Here we search for the biaxial strain in the (100) plane at which the in-plane stress of PdPtSiGe (P2_1/m) equals −1.2 GPa to within 0.2 GPa, using PBEsol in VASP 6.6.1. Calculations are only available at the following settings: -1, -0.5, +0.5 and +1 %.

We start at +0.5 %, which gives 1.2 GPa. The value so far is too high. Since more stretching needs more tensile stress, the next setting to try is −0.5 %, which gave −1.1 GPa. With that, the result is within the tolerance and the search is done.